A survey of crystals that contain caesium in search of a wanted electronic permittivity

We want to find, among 10 crystals that contain caesium, one whose electronic permittivity is 4.01 to within 0.10. Each candidate is calculated in turn with PBEsol in the unnamed plane-wave code. For each candidate the band gap is already known from earlier calculations. These values are collected below.

| candidate | structure | band gap (eV) |
|---|---|---|
| CsAsH2O4 | P2_1/m | 4.1 |
| Cs5RbI6 | P-3m1 | 3.9 |
| CsSrI3 | cubic perovskite | 3.6 |
| CsP4F13 | I-4 | 4.5 |
| CsK3Tl4O4 | P1 | 1.2 |
| CsRbF2 | P4/mmm | 5.2 |
| CsAg2BrCl2 | P2_1/m | 1.9 |
| Cs3AlF6 | Fm-3m | 6.5 |
| CsKAgSbCl6 | F-43m | 1.1 |
| CsPbCl3 | R3m | 1.8 |

Earlier results help here. Among crystals that contain caesium, those whose band gap is larger mostly have an electronic permittivity that is lower, and this guides the choice. For CsAsH2O4, the first candidate, the result is 2.60. That falls short, so a crystal with a smaller band gap is next. For CsPbCl3, with a band gap of 1.8 eV, we find 4.05. The result agrees with 4.01 within the tolerance, so this is the crystal that was sought.